Sought here is the biaxial strain in the (001) plane at which ZrSnPb2O6 (Pm) attains a minimum direct gap of 2.408 eV, within 0.010 eV, as calculated with PBEsol in VASP. At present, runs can be set up at -0.75, 0, +0.75 and +1.5 % only.

The search begins at 0 %, which gives 2.582 eV. The result exceeds the target. To find which way to move, a second run is made at -0.75 %, with 2.680 eV. According to a straight line through the last two runs, about +1.33 % should meet the target. The run at +1.5 %, the closest setting, gives 2.403 eV. With this, the search is complete after three runs.